The goal is to find, among 16 crystals of space group C2, one with a minimum direct gap of 2.185 eV ± 0.200 eV. Each candidate is calculated with PBE in GPAW.

The table lists the formation energy of each candidate, taken from earlier calculations.

| candidate | formation energy (eV/atom) |
|---|---|
| ZnAl2P2I2 | −0.372 |
| Ge4Se5S3 | −0.284 |
| Zr3Hf3Si2O16 | −3.224 |
| LuYSi2O7 | −3.163 |
| Al2Cu2TeSe3 | −0.546 |
| Al2Cu2Se3S | −0.672 |
| CdSi2GeO7 | −2.043 |
| Y2TaNbO8 | −3.226 |
| Si3SnS8 | −0.557 |
| Si11Sn | 0.044 |
| Zr3Hf3Ti2O16 | −3.317 |
| ZrSi2O6 | −2.880 |
| CdHg5Se6 | −0.260 |
| Sc2TaNbO8 | −3.086 |
| Sb2AsPO10 | −1.440 |
| In2HgAs2Br2 | −0.350 |

Previous results for crystals of space group C2 show formation energy and minimum direct gap moving in opposite directions in most cases, with a higher formation energy usually paired with a smaller minimum direct gap. This guides the selection.

Starting with Zr3Hf3Ti2O16, we obtain a minimum direct gap of 3.449 eV.

Too high. The next candidate, CdSi2GeO7, has a higher formation energy of −2.043 eV/atom and gives 2.936 eV.

A straight line through the two latest results suggests a formation energy of about −0.178 eV/atom. The next run is for CdHg5Se6, at −0.260 eV/atom, and gives 0.857 eV.

From a linear estimate, the target lies at a formation energy of about −1.399 eV/atom. Among the candidates left, Sb2AsPO10 is closest with −1.440 eV/atom, giving 2.192 eV.

This is the crystal the search was looking for.